The task is to find the strain along [110] under uniaxial stress at which ScAlN2 (P4/mmm) has a density of 4.14 g/cm³, within 0.01 g/cm³, using PET-MAD-S 1.6 in UPET. Calculations are available only at the following settings: 0, +1.2, +2.4 and +3.6 %.

At 0 %, the first run yields 4.17 g/cm³.

The result is too high, and because stretching a crystal usually lowers its density, the next setting is +2.4 %. It yields 4.11 g/cm³.

A linear estimate from the last two runs points to about +1.2 %. The closest setting available is +1.2 %, which gives 4.14 g/cm³.

The target of 4.14 g/cm³ is thus met within the tolerance, and the search stops here.